### Target electronic permittivity of BaBr2 (Pnma): determination of the required pressure

At which pressure does the electronic permittivity of BaBr2 (Pnma) come to 4.5, within 0.1? This is answered by PBEsol calculations carried out in Quantum ESPRESSO. Results can be obtained at 0, 2, 4 and 8 GPa and at no intermediate or additional settings.

The first run, at 0 GPa, gives 3.9. The opening run at the outermost setting gave too low a value. The search was accordingly continued on the only side left, with 2 GPa, for which 4.0 was obtained. The direction was right, but the change was too small. At 4 GPa, further on, 4.2 is obtained. The linear estimate based on the last two runs is 7.0 GPa. Taking the nearest available setting, 8 GPa, yields 4.5. The target of 4.5 is thus met within the tolerance, and the search is concluded after four runs.

Listed below are all of the runs mentioned, in the order in which they were performed.

| pressure (GPa) | electronic relative permittivity |
|---|---|
| 0 | 3.9 |
| 2 | 4.0 |
| 4 | 4.2 |
| 8 | 4.5 |